# A crystal with a chosen volume per atom among crystals that contain sodium

This entry searches 14 crystals that contain sodium for a volume per atom of 21.188 Å³ within 0.600 Å³, calculating one candidate at a time by PBE in Quantum ESPRESSO 7.5.

I list the candidates with their mean atomic mass, which is known in advance.

```
candidate,mean atomic mass (u)
NaLiCl2 (P4/mmm),25.21
NaLiNb2S6 (R3),40.81
NaAlMo2O8 (P2),30.82
NaBiI2F2 (P4mm),87.29
NaLi3I4 (Pm-3m),68.93
Na3Au3Sb2 (R-3m),112.92
KNaSb2O6 (R3),40.16
Na3Sb (Fm-3m),47.68
NaNbO3 (P4/mbm),32.78
NaP (P4/mmm),26.98
NaBiO2 (P4mm),65.99
Na3IO (Pm-3m),42.37
Na2YAuF6 (Fm-3m),44.58
Na2HF (P4/mmm),16.50
```

The choice is guided by a trend seen earlier for crystals that contain sodium. Where the mean atomic mass is higher, the volume per atom is mostly larger as well.

For NaAlMo2O8, the first candidate, the result is 11.180 Å³.

Too low. I therefore pick NaLi3I4, whose mean atomic mass is higher at 68.93 u, and obtain 29.434 Å³.

On a straight line through the last two results the target lies at a mean atomic mass of about 51.71 u, so I go to Na3Sb, which comes nearest among the rest at 47.68 u. It yields 26.715 Å³.

Since the result lies above the target, I choose a candidate with a lower mean atomic mass. It is NaNbO3 (32.78 u), and the result is 12.244 Å³.

A straight line through the last two results puts the target at a mean atomic mass of about 41.99 u. Of the candidates left, Na3IO comes nearest with 42.37 u, and it gives 21.189 Å³.

So this is the crystal the search was meant to find.